Crystals of the NiAs type with a target maximum zone-centre phonon frequency without LO shift: a computational search

A crystal with a maximum zone-centre phonon frequency without LO shift of 338.62 cm⁻¹ within 7.00 cm⁻¹ is sought among 10 crystals of the NiAs type. The calculations, performed one candidate at a time, employ PBEsol in VASP.

For each candidate, the bulk modulus has been determined in earlier calculations. These values are collected below.

| candidate | bulk modulus (GPa) |
|---|---|
| CoSi | 198.88 |
| PtSb | 142.45 |
| VAs | 158.09 |
| NbCu | 166.69 |
| LaP | 71.62 |
| AlN | 252.27 |
| ZnS | 98.09 |
| PdSb | 122.95 |
| NiAs | 154.59 |
| GaAs | 79.96 |

Among crystals of the NiAs type, previous calculations indicate that a higher bulk modulus generally accompanies a higher maximum zone-centre phonon frequency without LO shift, and the selection is made accordingly. The first candidate is VAs, with a calculated maximum zone-centre phonon frequency without LO shift of 308.64 cm⁻¹. This result is too low, so a crystal with a higher bulk modulus is chosen next: NbCu, with a bulk modulus of 166.69 GPa. It gives 337.88 cm⁻¹. Accordingly, this is the crystal in question, and the search ends here.